We want the strain along [001] under uniaxial stress that brings the mean nearest-neighbour distance of MnAlFeSb (P2_1) to 2.4919 Å, give or take 0.0006 Å. Calculations with SevenNet-0, run in SevenNet, are used to find it. The set-up allows -3, -1.5, 0, +1.5 and +3 % only, so any answer has to come from one of these.

First run at 0 %: 2.5006 Å.

Because stretching a crystal usually moves its atoms apart, and the current value is too high, -3 % is the setting to try next. It gives 2.4919 Å.

With 2.4919 Å at -3 %, the target of 2.4919 Å is met, and the search ends after two runs.